To find the strain along [001] under uniaxial stress that gives Sc2Cd3SnO8 (Cm) a volume per atom of 14.16 Å³ (within 0.01 Å³), I ran SevenNet with SevenNet-0+D3(BJ) at several settings. Keep in mind that the settings are limited to 0, +1, +2 and +3 %.

I began with a run at 0 %. It came out at 14.07 Å³.

The value so far is too low. We know that stretching a crystal usually gives it more volume. So I tried +2 % next. It gives 14.16 Å³. This lies within the tolerance of the target. The search took two runs.